Search for the biaxial strain in the plane normal to [001] at which PbSe (rock salt) reaches a target volume per atom

The volume per atom of PbSe (rock salt) is to reach 26.52 Å³, within 0.10 Å³, by choice of the biaxial strain in the plane normal to [001]. Runs use LDA in the unnamed plane-wave code. The available settings are limited to -3, -2.5, -2, -1.5, -1, -0.5, 0, +0.5, +1, +1.5, +2, +2.5 and +3 %.

A first run at 0 % yields 27.55 Å³. The value so far is too high. Since stretching a crystal usually gives it more volume, the next run uses -1.5 %, which gives 26.80 Å³. A straight line through the last two runs reaches the target at about -2.06 %. The nearest available setting, -2 %, gives 26.55 Å³. This is within the tolerance. The search is complete after three runs.